### Worked example: which of the crystals of space group Pm that contain selenium has the wanted longitudinal speed of sound

We are given 11 crystals of space group Pm that contain selenium. We look for one whose longitudinal speed of sound equals 3.300 km/s to within 0.070 km/s. Each candidate is calculated separately with PET-OMat-S in UPET.

Earlier calculations provide one number per candidate, the volume per atom. The table shows them.

| candidate | volume per atom (Å³) |
|---|---|
| Zn2CdHgTe2Se2 | 29.9 |
| Nb2Mo2Se3S3 | 18.8 |
| Mg4TeSe2S | 27.6 |
| Al4TeSeS2 | 27.0 |
| Al4SeS3 | 24.5 |
| CdHg5Se6 | 30.7 |
| Zn6Te3Se2S | 25.8 |
| MgZnCd2Se4 | 27.5 |
| Mg2BeCd2HgSe6 | 26.6 |
| Sn6Pb2Te2Se5S | 30.0 |
| Mg3Zn2Cd3Se8 | 27.1 |

We can use a trend found in earlier results for crystals of space group Pm that contain selenium. In these crystals, the longitudinal speed of sound is mostly lower where the volume per atom is larger. That guides our choice.

A first calculation for Zn6Te3Se2S yields a longitudinal speed of sound of 3.984 km/s. The result exceeds the target. The next candidate should have a larger volume per atom. We take Zn2CdHgTe2Se2, whose volume per atom is 29.9 Å³, and obtain 3.322 km/s. This lies within the tolerance. The search therefore stops at this crystal.